This search looked among 12 crystals of three elements for one with a band gap of 1.12 eV, within 0.20 eV, calculating one candidate after another with HSE06 in VASP 6.6.1. The structures used here came from an earlier relaxation with PBE. For all candidates the mean atomic mass was known in advance:

\begin{tabular}{lrr}
\hline
candidate & structure & mean atomic mass (u) \\
\hline
Ge2SnC & P-6m2 & 69.0 \\
Hf3Sn3N8 & P-6 & 71.7 \\
Hg4Te3Se & R3m & 158.0 \\
Ag4AsI & I4/mmm & 105.6 \\
Be4TeO7 & F-43m & 23.0 \\
Ga2PN & P3m1 & 46.1 \\
Li6CdCl8 & Fm-3m & 29.2 \\
MgZn2O3 & P6\_3mc & 33.8 \\
LiMnF3 & R-3 & 23.8 \\
TaNbP2 & P1 & 84.0 \\
CsAlO2 & Fd-3m & 48.0 \\
HfTiS4 & P-4m2 & 59.1 \\
\hline
\end{tabular}

For crystals of three elements, a higher mean atomic mass had mostly gone with a smaller band gap in earlier results, and this was used to decide which candidate to try.

1. First, MgZn2O3 was calculated: 3.00 eV.
2. Being too high, the result pointed to a higher mean atomic mass. Ge2SnC (69.0 u) was calculated next and gave 0.00 eV.
3. Drawing a straight line through the last two results gave a mean atomic mass of about 55.9 u. HfTiS4, at 59.1 u, was closest among those left and gave 1.08 eV.

The crystal sought had been found, after three runs.